**Band gap screening of crystals that contain silver**

Goal: pick, from 8 crystals that contain silver, a crystal with a band gap of 0.6 eV within 0.1 eV. The band gap comes from WC runs in GPAW, one candidate at a time. The structures are relaxed with PBE first and then used as they are.

The following table gives the mean atomic mass of every candidate.

| candidate | structure | mean atomic mass (u) |
|---|---|---|
| LiAgI2O6 | P3 | 46.5 |
| Ag10P2S8ICl3 | Cm | 67.9 |
| Ag2Si2O5 | P2 | 39.1 |
| ZnAg2SiSe4 | I-4 | 78.1 |
| LiAgGeS3 | P2_1 | 47.3 |
| AgRu | WC type | 104.5 |
| AgAu2Sb | P-6m2 | 155.9 |
| TlAg2AsO4 | I-42m | 69.9 |

Among crystals that contain silver, those with a higher mean atomic mass mostly have a smaller band gap, according to earlier results. We use this to choose the next candidate.

Starting with Ag2Si2O5, we obtain 1.1 eV.

That is too high, so the next candidate has a higher mean atomic mass: Ag10P2S8ICl3, at 67.9 u. It gives 1.1 eV.

Above target. Next comes ZnAg2SiSe4, with a higher mean atomic mass (78.1 u), and the result is 0.6 eV.

This crystal meets the target of 0.6 eV, so the search ends after three runs.